Among 13 crystals of space group Pmm2, the task is to find one with a density of 11.3 g/cm³, within 0.3 g/cm³. The density is calculated with PBEsol in VASP 6.6.1, one candidate at a time. For each candidate, the mean atomic mass is already known and is given in the following table.

\begin{tabular}{lr}
\hline
candidate & mean atomic mass (u) \\
\hline
LiHf2AlO6 & 49 \\
Cd8Te7Se & 117 \\
Sc7GaN8 & 31 \\
CuAgPdSn & 99 \\
ZrHfPb2O6 & 78 \\
Ag5Au3Sb4 & 135 \\
Mg2Hg2Te3S & 108 \\
Co2Ni2As3P & 61 \\
Ca3ZnO4 & 31 \\
GaIn3Sb2As2 & 101 \\
AlGaB2As4 & 52 \\
InPd5 & 108 \\
FeCo6Pd & 64 \\
\hline
\end{tabular}

Among crystals of space group Pmm2, a higher mean atomic mass has mostly gone together with a higher density in earlier results, and the search uses this to choose the next candidate. Starting with ZrHfPb2O6, the calculated density is 9.1 g/cm³. This is too low, so the next candidate has a higher mean atomic mass: Mg2Hg2Te3S, whose mean atomic mass is 108 u. It gives 5.8 g/cm³. For Mg2Hg2Te3S, the value moved away from the target rather than toward it. The mean atomic mass is therefore not all that counts, and the search goes on. Since the value is too low, the next choice is Ag5Au3Sb4, with a higher mean atomic mass of 135 u. The result is 11.4 g/cm³. With this result, the search for a crystal near 11.3 g/cm³ is complete.